My question here is simple: what strain along [100] under uniaxial stress brings the mean nearest-neighbour distance of SrHfTiPbO6 (Pmm2) to 2.056 Å, give or take 0.001 Å? To find out, I ran PET-MAD-S 1.6 calculations in UPET. Only the following settings could be computed: -3.6, -2.4, -1.2 and 0 %.

The first calculation, at −2.4 %, comes out at 2.051 Å. So far the value was too low. It is well established that stretching a crystal usually moves its atoms apart, so the next setting to try was −1.2 %, and it gave 2.056 Å. That is close enough to the target of 2.056 Å, so the search ends after two runs.